I search for the share of Ta replaced by Nb at which the band gap of Ta2O5 (Pbam) comes to 2.481 eV, accepting a deviation of 0.030 eV. Each run is a PBE calculation in the unnamed code. Runs are only possible at 0, 25, 50, 75 and 100 %.

At 50 % I obtain 2.744 eV. This is too high, and one run does not tell me which way to go, so I try 100 %. It gives 2.487 eV. This satisfies the tolerance, so no further run is needed.